Finding the right biaxial strain in the (010) plane for the minimum direct gap of Ga5As2P3 (C2)

The aim was a minimum direct gap of 1.83 eV for Ga5As2P3 (C2), within 0.01 eV, by adjusting the biaxial strain in the (010) plane. All runs were rSCAN calculations in GPAW 26.7.0. For the geometries, I used structures that had been relaxed with r2SCAN beforehand. We can run at -3, -2, -1 and 0 %, but not at anything in between or beyond those.

At 0 %, the starting point, the result was 1.81 eV.

The first run used a setting at one end of the range, and its result was too low. That leaves only the settings on one side, so I tried -2 % next, which gave 1.93 eV.

As the target is bracketed by the runs at -2 % and 0 %, I chose a point in between, -1 %, which gave 1.87 eV.

None of the available settings gets within the tolerance. The target of 1.83 eV sits between the results for -1 % and 0 %, adjacent settings, and the better of them is 0 % with 1.81 eV. A linear interpolation suggests the target would be reached at about -0.3 %.